Using PET-OMAD-S in UPET, I calculate the elastic constant C11 of one candidate at a time until one of 13 crystals that contain indium reaches 113.0 GPa, within 4.0 GPa. Earlier calculations give the formation energy of each candidate, listed in the table below.

```
candidate	structure	formation energy (eV/atom)
InBiS2	P3m1	-0.12
AlInTe3	R-3	-0.27
InTlPt	half-Heusler	-0.23
Al2InP2N	I-4m2	-0.47
ScAl2InN4	R3m	-1.06
AlIn6As7	I-4m2	-0.22
GaIn3Bi2As2	R3m	-0.04
Ga3InSb4	P-4m2	-0.10
GaInSbN	P3m1	0.10
AlIn3Sb3P	P3m1	-0.08
Al2InAs2P	I-4m2	-0.37
InAs	rock salt	-0.06
AlIn2AsP2	P3m1	-0.28
```

Earlier results on crystals that contain indium link a higher formation energy to a lower elastic constant C11 in most cases, and I rely on that when picking candidates. For AlInTe3, the first crystal I calculate, the result is 77.8 GPa. The value falls short of the target, so I move to Al2InAs2P, whose formation energy of −0.37 eV/atom is lower. The calculation gives 118.2 GPa. From the last two results, a straight line suggests a formation energy near −0.36 eV/atom. I take AlIn2AsP2, the nearest of those left at −0.28 eV/atom, and obtain 111.9 GPa. With this crystal I have found the one with 113.0 GPa, after three runs in all.